Which biaxial strain in the (010) plane gives Au4Mo (C2/m) a mean nearest-neighbour distance of 2.860 Å, within 0.001 Å? Runs with PET-OMat-S in UPET 0.3.1 settle the question. Calculations are available only at the following settings: -1, 0, +1 and +2 %.

The first run, at 0 %, gives 2.853 Å.

This is too low, and one run does not show which way to go. A second run at +1 % gives 2.844 Å.

The last two runs, joined by a straight line, meet the target at about -0.8 %. The run at -1 %, the nearest available, gives 2.860 Å.

With this value inside the tolerance, the search is complete after three runs.

The complete sequence of runs is summarised below.

<table>
<tr><th>strain (%)</th><th>mean nearest-neighbour distance (Å)</th></tr>
<tr><td>0</td><td>2.853</td></tr>
<tr><td>1</td><td>2.844</td></tr>
<tr><td>-1</td><td>2.860</td></tr>
</table>